Search for a target density among crystals that contain fluorine

The target was a density of 11.01 g/cm³, within 0.30 g/cm³, and the candidates were 11 crystals that contain fluorine. I calculated them one at a time with PBE in the unnamed plane-wave code.

The mean atomic mass of each candidate was already known and is listed below.

| candidate | mean atomic mass (u) |
|---|---|
| NaF (rock salt) | 21.0 |
| CaF (R-3m) | 29.5 |
| NaF (Pm-3n) | 21.0 |
| HfF (rock salt) | 98.7 |
| ScF5 (P6/mmm) | 23.3 |
| Bi3F (P4/mmm) | 161.5 |
| BaHF (P4/nmm) | 52.4 |
| MoBrF3 (cubic perovskite) | 46.6 |
| SiF (R-3m) | 23.5 |
| HgF3 (Fm-3m) | 64.4 |
| WCl4F2 (I4/mmm) | 51.9 |

In earlier results for crystals that contain fluorine, the density was mostly higher when the mean atomic mass was higher, which I used to pick the next candidate.

The search began with WCl4F2, for which I got 2.66 g/cm³.

The result fell short, so the next pick was HfF, which has a higher mean atomic mass (98.7 u). That gave 10.97 g/cm³.

That was within the tolerance of the target, so this crystal was the one I was looking for.